Target: a mean nearest-neighbour distance of 2.266 Å, within 0.002 Å, for SnO (single layer). Setting varied: biaxial strain in its plane. Method: MACE-MPA-0 in MACE. Calculations are available only at -1.2, 0, +1.2 and +2.4 %.

At 0 %, the first run yields 2.256 Å. It is known that stretching a crystal usually moves its atoms apart. The value so far is too low, so the search continues with +2.4 %, which yields 2.279 Å. By a linear estimate the target lies at about +1.0 %. The run at +1.2 %, the nearest setting, gives 2.267 Å. This matches the target within the tolerance. The search ends here, after three runs.